We used VASP with r2SCAN to work out which share of Ba replaced by Sr gave BaNiO2 (Cmcm) a density of 5.87 g/cm³, allowing 0.04 g/cm³ either way. Only the settings 0, 25, 50, 75 and 100 % are admissible for the calculations.

The first run, at 0 %, gave 6.03 g/cm³. That first run, at the outermost setting, gave a value that was too high. Nothing lay past it, so we went the other way to 25 %, and the result was 5.86 g/cm³. This was close enough to 5.87 g/cm³, so no further runs were needed.